# Density of SiC (zinc blende) versus pressure: search for a target value

We search for the pressure that brings the density of SiC (zinc blende) to 3.28 g/cm³, within 0.01 g/cm³, using PBE calculations in Quantum ESPRESSO 7.5. The available settings are limited to 0, 2.5, 5, 7.5 and 10 GPa.

The first run, at 0 GPa, gives 3.17 g/cm³. Because pressure raises the density, a value that is too low points to the next setting, 5 GPa. It gives 3.24 g/cm³. A straight line through the last two runs reaches the target at about 7.9 GPa. The nearest available setting, 7.5 GPa, gives 3.28 g/cm³. The result is within tolerance, which ends the search after three runs.